Which strain along [0001] under uniaxial stress gives MgZn3O4 (P3m1) a volume per atom of 11.858 Å³, within 0.006 Å³? Runs with PBEsol in VASP are used to find it. Runs are available only at -3, -2, -1 and 0 %.

Run one is at -1 % and gives 11.818 Å³.

The last result was too low. The next setting was chosen on the side indicated by a known effect. That effect is that stretching a crystal usually gives it more volume. With 0 %, the value is 11.861 Å³.

The search finished after two runs. The last result is within the tolerance.

By interpolation, the setting for exactly 11.858 Å³ is about -0.07 %.